## Screening crystals that contain aluminium for a crystal with a given minimum direct gap

Using HISS in the unnamed plane-wave code, we calculate the minimum direct gap of 9 crystals that contain aluminium one by one until a value of 6.19 eV, within 0.20 eV, turns up. Structural relaxation was done beforehand, with HSE06.

The table below gives the known mean atomic mass of every candidate.

```
candidate   structure  mean atomic mass (u)
ZnAlPS            R3m                  38.8
AlAgO2       P6_3/mmc                  41.7
AlGa4P4N          R3m                  44.4
Ba2ScAl3O8         P3                  37.8
AlAgHg2S4       I-42m                  83.0
Al2Ga3SbP4        R3m                  50.9
SrAlGaSe4      P4/nbm                  71.5
Ba2Al3GaO8         P3                  39.5
Ba2Al3InO8         P3                  42.7
```

Among crystals that contain aluminium, a higher mean atomic mass has mostly gone with a smaller minimum direct gap in earlier results, and this guides which candidate we try. Candidate one: Al2Ga3SbP4. Result: 1.06 eV. That's too low, so next is a crystal with a lower mean atomic mass: Ba2ScAl3O8, at 37.8 u. It gives 6.21 eV. This is the crystal we were looking for, so the search ends here.